For CdCu2SiSe2S2 (Fmm2), the pressure is varied until the density is within 0.01 g/cm³ of 5.13 g/cm³. All runs use PBEsol in GPAW 26.7.0. The data set contains runs at 0, 0.5, 1 and 2 GPa and at no other settings.

The search starts at 0 GPa, which gives 5.00 g/cm³. The current value is too low. Since pressure raises the density, the next setting is 1 GPa, which gives 5.06 g/cm³.

From the last two points, a straight line predicts the target at about 2.17 GPa. Running at 2 GPa, the nearest available value, gives 5.13 g/cm³. This value meets the target within the tolerance, and the search is finished after three runs.

Table of runs, in the order performed:

| pressure (GPa) | density (g/cm³) |
|---|---|
| 0 | 5.00 |
| 1 | 5.06 |
| 2 | 5.13 |